Calculations with HSE06@PBE in GPAW 26.7.0, carried out for one candidate at a time, are used to find which of 9 crystals that contain barium has a minimum direct gap of 4.781 eV within 0.100 eV. A relaxation with PBE preceded these calculations and supplied the crystal structures. The candidates and their previously known mean atomic mass are as follows.

\begin{tabular}{lr}
\hline
candidate & mean atomic mass (u) \\
\hline
BaSe (rock salt) & 108 \\
Ba3ZnP2Se (P4/mmm) & 88 \\
BaSrLi8B4O12 (Cmmm) & 20 \\
BaSrMg4P4 (P-3m1) & 45 \\
Ba3GeO5 (I4/mcm) & 63 \\
Ba2WMoO8 (I-4) & 57 \\
BaCaZr2O6 (I-42m) & 46 \\
BaSr2P2O8 (R-3m) & 39 \\
Ba2BiSbO6 (Fm-3m) & 70 \\
\hline
\end{tabular}

The choice of candidates rests on a trend seen in earlier results for crystals that contain barium, where a higher mean atomic mass mostly comes with a smaller minimum direct gap.

The first candidate is Ba2WMoO8, with a minimum direct gap of 6.001 eV.

The value lies above the target. The search therefore moves to Ba2BiSbO6, with a higher mean atomic mass of 70 u, and obtains 3.972 eV.

By a linear estimate, the target corresponds to a mean atomic mass of about 65 u. Ba3GeO5, whose mean atomic mass of 63 u is nearest among the remaining candidates, yields 4.381 eV.

The search ended without a match. The results so far and the rule that guided the search place the wanted crystal at a mean atomic mass between 57 u and 63 u, but none of the untried candidates lies in that range. The closest result was that of Ba3GeO5, at 4.381 eV.